Which of 15 crystals of two elements has a density of 6.06 g/cm³, within 0.40 g/cm³? To answer this, the density is calculated candidate by candidate at the LDA level using VASP 6.6.1.

The table below lists the previously known mean atomic mass of each candidate.

| candidate | structure | mean atomic mass (u) |
|---|---|---|
| K2Pt | antifluorite | 91.1 |
| NiO2 | R-3m | 30.2 |
| TaAl | CsCl type | 104.0 |
| Mo2C | CdI2 type | 68.0 |
| CoSn2 | I4/mcm | 98.8 |
| RhMo | WC type | 99.4 |
| Ga2Pt | antifluorite | 111.5 |
| Si3C | Pm | 24.1 |
| BaS | P6_3/mmc | 84.7 |
| CaC2 | I4/mmm | 21.4 |
| BaSn5 | P6/mmm | 121.8 |
| CaMg3 | Fm-3m | 28.2 |
| NaCl | NiAs type | 29.2 |
| ZrH | I-4m2 | 46.1 |
| Hf2N | P-6m2 | 123.7 |

Among crystals of two elements, previous calculations show that a higher mean atomic mass generally accompanies a higher density. The selection is informed by this correlation. The first candidate, CoSn2, gives a density of 9.48 g/cm³. As this exceeds the target, a crystal with a lower mean atomic mass is chosen next: ZrH, with 46.1 u, which gives 6.00 g/cm³. As this matches the target within the tolerance, the crystal sought has been found and the search terminates.